The target is a formation energy of -1.4019 eV/atom within 0.1000 eV/atom. Candidates are 10 crystals of space group R3, calculated successively with PBEsol in VASP 6.6.1.

Each candidate's volume per atom, taken from earlier calculations, is listed in the table.

| candidate | volume per atom (Å³) |
|---|---|
| Al3GaS6 | 17.29 |
| HfTiCd2O6 | 11.88 |
| CaMgSiCO6 | 11.46 |
| Mg3Al2S6 | 22.70 |
| Ru4SiPb3 | 17.24 |
| YScBi2O6 | 14.58 |
| MgZn4CdO6 | 12.50 |
| NaLiHfMoO6 | 11.45 |
| Si5Ge7 | 21.48 |
| CrFeCo6Si8 | 10.79 |

The choice is guided by earlier results for crystals of space group R3: those with a larger volume per atom mostly have a higher formation energy. For HfTiCd2O6, the first candidate, the formation energy is -2.4643 eV/atom. The result falls short of the target. Next is Ru4SiPb3, with a larger volume per atom of 17.24 Å³, which yields 0.3134 eV/atom. A linear estimate places the target near a volume per atom of 13.93 Å³. The closest remaining candidate, YScBi2O6 at 14.58 Å³, yields -2.4080 eV/atom. No untried candidate has a volume per atom between 14.58 Å³ and 17.24 Å³, the interval implied by the results so far and by the rule guiding the search. The search therefore ends without a match. The closest result is -2.4080 eV/atom, for YScBi2O6.